Finding the strain along [001] under uniaxial stress that gives NiPt (P2) a chosen uniaxial stress

Task: find the strain along [001] under uniaxial stress that brings the uniaxial stress of NiPt (P2) to 1.6 GPa. The result may deviate by 0.3 GPa. We compute with MACE-MPA-0 in MACE 0.3.16. We can run the calculation at -1.6, -0.8, +0.8 and +1.6 %, and at no other setting.

A run at +1.6 % comes first. It returns 3.4 GPa. The value so far is too high. We know that more stretching needs more tensile stress. The next setting is therefore +0.8 %. It gives 1.7 GPa. 1.7 GPa is close enough to 1.6 GPa. The search ends at +0.8 %, after two runs.